It is to be found which of 10 films with (11-20) faces reaches an electron affinity of 3.64 eV to within 0.06 eV. For this, HSE06 calculations in VASP 6.6.1 are run on one candidate at a time. All calculations were performed on structures previously relaxed with PBEsol.

Earlier calculations provide the band gap of every candidate, as shown below.

```json
[
  {"candidate": "CsRbTiF6(11-20)", "crystal structure": "P3m1", "film": "9.1 Å", "band gap (eV)": 6.529},
  {"candidate": "Ge(11-20)", "crystal structure": "P6_3/mmc", "film": "10.0 Å, H-capped", "band gap (eV)": 1.716},
  {"candidate": "ScInTeS(11-20)", "crystal structure": "–", "film": "7 Å, Te at the surface", "band gap (eV)": 1.397},
  {"candidate": "Ge2SnSe3(11-20)", "crystal structure": "P3m1", "film": "6.0 Å", "band gap (eV)": 0.736},
  {"candidate": "GaInSb2(11-20)", "crystal structure": "R3m", "film": "8.9 Å", "band gap (eV)": 1.240},
  {"candidate": "Li2SnN2(11-20)", "crystal structure": "P-3m1", "film": "4.9 Å", "band gap (eV)": 1.490},
  {"candidate": "SnPbSeS(11-20)", "crystal structure": "R3m", "film": "10.5 Å", "band gap (eV)": 0.760},
  {"candidate": "Al2AsP(11-20)", "crystal structure": "R3m", "film": "9.9 Å", "band gap (eV)": 1.487},
  {"candidate": "MgSnN2(11-20)", "crystal structure": "R3m", "film": "6.8 Å", "band gap (eV)": 1.377},
  {"candidate": "Pb3SeS2(11-20)", "crystal structure": "P-3m1", "film": "4.2 Å", "band gap (eV)": 2.329}
]
```

The selection is guided by a trend seen in earlier results for films with (11-20) faces: where the band gap is larger, the electron affinity is mostly smaller.

1. A first calculation was made for Li2SnN2(11-20), giving 3.42 eV.
2. The value is too low. The search moves to a smaller band gap. For SnPbSeS(11-20), with 0.760 eV, the result is 3.81 eV.
3. The linear estimate based on the last two results is a band gap of about 1.078 eV. Since GaInSb2(11-20), with 1.240 eV, comes nearest among the remaining candidates, it was chosen, and 3.68 eV was found.

This is the crystal that was looked for, and no further candidates are examined. In total, three runs were required.